The goal is a crystal with a density of 4.60 g/cm³. A deviation of up to 0.20 g/cm³ is accepted. There are 12 crystals of space group Pa-3 to choose from. We calculate them one by one with SevenNet-0 in SevenNet 0.13.0. For all candidates, the mean atomic mass is known in advance. It is given below.

| candidate | mean atomic mass (u) |
|---|---|
| TiO2 | 26.62 |
| PdAs2 | 85.42 |
| PdS2 | 56.85 |
| PtBi2 | 204.35 |
| RuO2 | 44.36 |
| PdTe2 | 120.54 |
| TaTe2 | 145.38 |
| GaSb | 95.74 |
| PdSb2 | 116.65 |
| CoS2 | 41.02 |
| CoTe2 | 104.71 |
| CaTe2 | 98.43 |

Earlier results for crystals of space group Pa-3 show that those with a higher mean atomic mass mostly have a higher density. This guides the choice of candidate.

We start with CoS2. The calculated density is 4.90 g/cm³.

The result is too high. We turn to a lower mean atomic mass and choose TiO2 (26.62 u). It yields 4.57 g/cm³.

This is the crystal that was looked for. The search took two runs.